## Finding the crystal among crystals that contain tungsten with the wanted mean nearest-neighbour distance

This search goes through 11 crystals that contain tungsten looking for a mean nearest-neighbour distance of 1.898 Å, within 0.030 Å. We run optB88-vdW in SIESTA on one candidate at a time.

The mean atomic mass is already known for every candidate and is listed below.

| candidate | mean atomic mass (u) |
|---|---|
| WMoS4 (R3m) | 68.0 |
| ReWTe4 (P-6m2) | 146.7 |
| Ta3W3C5 (Cm) | 104.9 |
| W2Sn2Te7Se (Pm) | 131.4 |
| WN (WC type) | 98.9 |
| WMoO5 (I4mm) | 51.4 |
| WMoTe4 (Cc) | 131.7 |
| ReWTe2S2 (P3m1) | 114.9 |
| Ta5WC6 (C2/m) | 96.7 |
| W2MoO9 (P-3m1) | 50.6 |
| ZrW4N5 (I4/m) | 89.7 |

In earlier results for crystals that contain tungsten, those with a higher mean atomic mass have tended to show a larger mean nearest-neighbour distance, and we use that to choose the next candidate.

The first candidate is WMoS4, and it gives 2.433 Å.

The value is too high, so we went for W2MoO9, which has a lower mean atomic mass of 50.6 u. It gives 1.915 Å.

That matches the target of 1.898 Å, so this crystal is our answer and the search is done.